At which share of Si replaced by Sn does the transverse speed of sound of SiGe (zinc blende) equal 2.1 km/s, within 0.1 km/s? The question is answered by GFN1-xTB calculations in tblite. The setting can take only the values 0, 25, 50 and 75 %, and no others are available for calculation.

A first calculation at 25 % gives a value of 2.7 km/s. The value lies above the target. To establish the direction, a second run is made at 50 %, with the result 2.4 km/s. A linear estimate from the last two runs places the target near 75 %. The closest available setting is 75 %, which gives 2.1 km/s. This result lies within the tolerance, and the search ended.